Aim: find the biaxial strain in the (001) plane at which CaPbTe2 (P4/mmm) has a density of 6.15 g/cm³, within 0.01 g/cm³. Method: TPSS, run in VASP. No setting other than 0, +0.8, +1.6 and +2.4 % can be run.

Starting at +0.8 %, the value comes out at 6.05 g/cm³.

The value so far is too low. Since stretching a crystal usually lowers its density, the next setting is 0 %, on the side this points to. It gives 6.14 g/cm³.

This is close enough, and the search ends.